A target Debye temperature among crystals that contain nickel

Calculations with SevenNet-0 in SevenNet search 10 crystals that contain nickel for a Debye temperature of 349.80 K, within 5.00 K. One candidate is calculated at a time.

For each candidate, the mean nearest-neighbour distance was calculated earlier. These values appear below.

| candidate | structure | mean nearest-neighbour distance (Å) |
|---|---|---|
| Al3NiRhIr | P3m1 | 2.552 |
| NiCu3Pt2 | Cm | 2.543 |
| SrMnNiAs2 | I-4m2 | 2.567 |
| Fe2Co3Ni6Pt | Pm | 2.452 |
| NiPtIrRu | Pmmm | 2.664 |
| VNiSiGe | Pm | 2.394 |
| Fe2NiPt | Cmmm | 2.575 |
| CoNi2Pd | P-6m2 | 2.481 |
| Al3NiAg | P3m1 | 2.495 |
| In7Ni4Sb | R3m | 2.662 |

Among crystals that contain nickel, a larger mean nearest-neighbour distance mostly goes with a lower Debye temperature, according to earlier results. The search made use of this.

Al3NiRhIr is calculated first. Its Debye temperature comes out as 234.45 K. This lies below the target. A smaller mean nearest-neighbour distance is needed. VNiSiGe has 2.394 Å and gives 380.88 K. The last two results define a straight line. It reaches the target near a mean nearest-neighbour distance of 2.428 Å. Fe2Co3Ni6Pt, with 2.452 Å, is closest. It yields 352.62 K. This crystal is therefore the one sought.